The aim is to identify the strain along [11-20] under uniaxial stress for which the transverse strain of NbB2 (P6/mmm) equals −0.42 % to within 0.05 %. This is addressed by calculations with the unnamed code at the r2SCAN level. The settings accessible to the calculations are restricted to -2, -1, +1 and +2 %.

The search is started at −1 %, which yields 0.24 %. The last value was found to be too high. This points to the side of +2 %, because a crystal that is stretched in one direction usually shrinks across it, and a value of −0.45 % was obtained with that setting. This result meets the target within the tolerance. The search was accordingly concluded, two runs having been made in all. By interpolating between the calculated points, a setting of about +1.87 % is estimated for a value of exactly −0.42 %.